Searching indium-doped crystals for a target change in volume per atom

We sought to identify which of 11 indium-doped crystals has a change in volume per atom of 3.0 %, to within 0.1 %, by calculating the change in volume per atom of one candidate at a time with PET-OMat-S in UPET 0.3.1. The table below gives the distance to the site's neighbours of every candidate as known from previous calculations.

| candidate | crystal structure | defect | mean distance to neighbours (Å) |
|---|---|---|---|
| Pb3TeSeS | P3m1 | In-doped, cell of 24 atoms | 3.008 |
| ZrHfSi2O8 | I-4m2 | In-doped, cell of 36 atoms | 1.975 |
| AlCo | P4/mmm | In-doped, −2% biaxial strain in the (001) plane, cell of 32 atoms | 2.536 |
| Si3Ge3N8 | Cc | In-doped, cell of 28 atoms | 2.057 |
| Li4TiO4 | Cmcm | In-doped, cell of 36 atoms | 2.080 |
| LaCu4Pd | R3m | In-doped, cell of 24 atoms | 2.885 |
| NaSn2BiO6 | R3 | In-doped, cell of 30 atoms | 2.203 |
| Sn4As3 | R-3m | In-doped, cell of 28 atoms | 2.823 |
| NaLiSn4As4 | P2/m | In-doped, cell of 30 atoms | 2.721 |
| CrMo3N4 | P-6m2 | In-doped, cell of 32 atoms | 2.334 |
| Au2Pb | cubic Laves | In-doped, cell of 24 atoms | 2.840 |

For indium-doped crystals, previous calculations indicate that those with a larger distance to the site's neighbours mostly have a smaller change in volume per atom, and the next candidate was chosen on this basis. For the first candidate, In-doped Au2Pb, the calculation gave 1.2 %. Since the value was too low, In-doped AlCo was calculated next, its distance to the site's neighbours of 2.536 Å being smaller. The result was 1.8 %. The result lies below the target. The next candidate, In-doped NaSn2BiO6, has a smaller distance to the site's neighbours (2.203 Å) and gave 1.0 %. In-doped NaSn2BiO6 did not follow the expected trend and moved the result away from the target. Since the distance to the site's neighbours evidently does not account for everything, further candidates were calculated. To raise the value, a candidate with a smaller distance to the site's neighbours was selected. In-doped ZrHfSi2O8, with 1.975 Å, gave 4.5 %. Linear estimation from the two most recent results points to a distance to the site's neighbours of about 2.073 Å. Among the remaining crystals, In-doped Li4TiO4, with 2.080 Å, is closest and gave 3.0 %. This crystal thus satisfies the target of 3.0 % and concludes the search.